## Matching a target band gap across crystals that contain calcium

We search 17 crystals that contain calcium for a band gap of 3.626 eV within 0.100 eV, calculating each candidate separately with LDA in SIESTA.

From earlier calculations, the formation energy of every candidate is known:

| candidate | formation energy (eV/atom) |
|---|---|
| Ca3SeC (Pm-3m) | -0.7184 |
| Ca3SnO (Pm-3m) | -1.9871 |
| CaMgS2 (P4/mmm) | -2.0145 |
| Ba3CaZr4O12 (P-42m) | -3.7552 |
| CaSn3 (Cu3Au type) | -0.4937 |
| SrCaF4 (Fd-3m) | -4.3796 |
| CaCN2 (R-3m) | -1.1846 |
| SrCaAsI (Pmm2) | -1.3086 |
| Ca2MgAsN (P4/mmm) | -1.3280 |
| CaSnO3 (Amm2) | -2.4198 |
| CaMg2CdS4 (Cm) | -1.4512 |
| CaCuN (P6_3/mmc) | -0.6232 |
| Ca2WMoO8 (I-4) | -3.0970 |
| BaCa3Zr4O12 (P-42m) | -3.7195 |
| Ca4SbPO (I4mm) | -1.9052 |
| SrCaO2 (Pnma) | -3.2835 |
| BaCaLi2H6 (Fm-3m) | -0.7351 |

Earlier results for crystals that contain calcium show that those with a higher formation energy mostly have a smaller band gap. This guides the choice among the candidates. The search begins with SrCaO2, which gives 3.122 eV. Since the value is too low, we move to a lower formation energy and calculate BaCa3Zr4O12 (-3.7195 eV/atom), which yields 3.692 eV. The answer is BaCa3Zr4O12, which gives 3.692 eV and so meets the target.